I looked for a longitudinal speed of sound of 6.08 km/s, within 0.08 km/s, among 10 crystals that contain tantalum. Each candidate was calculated in turn, using PBEsol in the unnamed plane-wave code. Here is the mean nearest-neighbour distance of each candidate from earlier calculations.

| candidate | mean nearest-neighbour distance (Å) |
|---|---|
| TaIrGe (half-Heusler) | 2.5814 |
| LuTaSi2O8 (I-4m2) | 1.7146 |
| TaNbIn2O8 (P2) | 1.9589 |
| TaWMoAs3 (R3) | 2.5535 |
| Ta2SiGe (Cmmm) | 2.5793 |
| HfTaMoC3 (Imm2) | 2.2105 |
| Ta2V2Si4As3P (I4mm) | 2.5276 |
| LaYTa2O8 (C2) | 1.9735 |
| ZrTaGe2 (P4/mmm) | 2.6398 |
| TaWMo4 (Cmmm) | 2.7219 |

Earlier results help here. For crystals that contain tantalum, those with a larger mean nearest-neighbour distance mostly show a lower longitudinal speed of sound. So the mean nearest-neighbour distance guides the search.

First up was TaWMo4. The result was 5.81 km/s.

That falls short. A crystal with a smaller mean nearest-neighbour distance should help, so I ran TaIrGe, whose mean nearest-neighbour distance is 2.5814 Å. It gave 4.82 km/s.

TaIrGe went the wrong way, despite the rule of thumb. Mean nearest-neighbour distance clearly isn't the whole story. The search continued. Since the value falls short of the target, LaYTa2O8 follows, with a smaller mean nearest-neighbour distance (1.9735 Å) and a result of 5.60 km/s.

That is too low, so I picked a crystal with a smaller mean nearest-neighbour distance: LuTaSi2O8, at 1.7146 Å. It gave 7.22 km/s.

A straight line through the last two results puts the target at a mean nearest-neighbour distance of about 1.8968 Å. Of those left, TaNbIn2O8 comes nearest, at 1.9589 Å. It gave 6.08 km/s.

That matches 6.08 km/s within the tolerance. This is the one. It took five runs.